### Choosing among crystals that contain indium to match a set minimum direct gap

The aim is to find a crystal among 8 crystals that contain indium whose minimum direct gap is 0.50 eV, accurate to 0.05 eV. Candidates are run one at a time with r2SCAN in the unnamed plane-wave code. From previous calculations, the volume per atom of each candidate is as follows.

```
candidate   structure  volume per atom (Å³)
In3As2P        Cmc2_1                  27.5
Al3InAs4         Pmm2                  24.1
AlGa2In2N5      I-4m2                  12.7
AlInSbAs           Pm                  28.7
InAlN2         Pmn2_1                  12.7
ScInN2           C2/m                  12.0
AlGaInP3       C222_1                  22.1
Sc3AlInN5          Cm                  11.0
```

Previous results for crystals that contain indium point to a trend: a larger volume per atom mostly comes with a smaller minimum direct gap. The search follows this trend.

The search begins with ScInN2, giving 1.85 eV. This is above the target, so we move to a crystal with a larger volume per atom, namely AlInSbAs (28.7 Å³), which gives 0.52 eV. This crystal is the one sought, which ends the search after two runs.